# Density as a selection criterion for crystals that contain oxygen

The 13 crystals that contain oxygen considered here are calculated one at a time with PBE in the unnamed code, until one gives a density of 5.660 g/cm³ within 0.200 g/cm³. Each candidate's mean atomic mass, known beforehand, is given in the table below.

```
candidate           mean atomic mass (u)
Hf3SnO8 (I-42m)                    65.18
MgIn2O4 (spinel)                   45.42
TiV3O8 (Pmmm)                      27.39
BaCaHfTiO6 (F-43m)                 49.98
ScAlO3 (P4/mbm)                    23.99
MgCdSn2O6 (R3)                     47.01
WPb3BrClO5 (Cmcm)                  90.98
NaZr2BiO6 (Amm2)                   51.04
Ba3MgNb2O9 (P-3m1)                 51.07
ScBS2O (Cc)                        27.18
La2CoRuO6 (P2_1/c)                 53.38
CsNdO2 (I4_1/amd)                  77.29
LuTaO4 (P2/c)                      69.99
```

For crystals that contain oxygen, earlier calculations indicate that the density is mostly higher where the mean atomic mass is higher. The selection of candidates follows this trend.

The search begins with TiV3O8, which gives 4.482 g/cm³. With the result below the target, MgIn2O4 follows, having a mean atomic mass of 45.42 u, which is higher. Its result is 5.699 g/cm³. The result falls within the tolerance of the target, so this is the crystal being sought.